**Screening point defects in crystals that contain tungsten by change in volume per atom**

The question is which of the 11 point defects in crystals that contain tungsten reaches a change in volume per atom of 1.7 % within 0.1 %. Each candidate gets its own calculation with PET-OMat-S+D3(BJ) in UPET 0.3.1. Earlier calculations provide the distance to the site's neighbours of every candidate. The table shows them.

| candidate | crystal structure | defect | mean distance to neighbours (Å) |
|---|---|---|---|
| WMo3Te4Se4 | P3m1 | I-doped, cell of 36 atoms | 2.713 |
| W2Mo2Se7S | Cm | 25% V | 2.478 |
| W4TeS7 | P3m1 | Sc-doped, cell of 36 atoms | 2.505 |
| WSeS | P6_3mc | Nb-doped, cell of 24 atoms | 2.510 |
| WMo3Se5S3 | P3m1 | As-doped, cell of 36 atoms | 2.563 |
| WMoSe2S2 | P3m1 | I-doped, +1.5% biaxial strain in the (0001) plane, cell of 24 atoms | 2.740 |
| W2Mo3Se7S3 | Cm | P-doped, cell of 30 atoms | 2.443 |
| W3MoSe2S6 | Pm | P-doped, cell of 24 atoms | 2.447 |
| W3MoTe2Se6 | Pmm2 | As-doped, cell of 24 atoms | 2.569 |
| W4TeSe4S3 | P3m1 | As-doped, cell of 36 atoms | 2.563 |
| WMo2Se3S3 | Cm | 16.7% P | 2.453 |

In point defects in crystals that contain tungsten, distance to the site's neighbours and change in volume per atom mostly rise together, according to earlier results. So a larger distance to the site's neighbours points to a larger change in volume per atom. This guides the choice.

The first calculation, for Nb-doped WSeS, gives 0.6 %. The result is below the target, so a crystal with a larger distance to the site's neighbours comes next. This is I-doped WMo3Te4Se4, with 2.713 Å. Its result is 0.3 %. The rule of thumb fails for I-doped WMo3Te4Se4, since the result moved away from the target. More than the distance to the site's neighbours plays a role. The search goes on. To bring the result up, we take a crystal with a larger distance to the site's neighbours, namely I-doped WMoSe2S2 at 2.740 Å. Its result is 1.7 %. This crystal is the one sought. No further candidates need checking.